We seek the biaxial strain in the (10-10) plane that brings the Drude plasma energy of Cd (hcp) to 7.97 eV. The tolerance is 0.01 eV. Calculations use r2SCAN in the unnamed plane-wave code. Calculations are available only at -1.5, -0.75, 0, +0.75 and +1.5 %.

We start at 0 %. This gives 7.83 eV.
This is too low. One run does not show which way to go. A second run at -1.5 % gives 7.97 eV.
This value is close enough to 7.97 eV. The search is complete after two runs.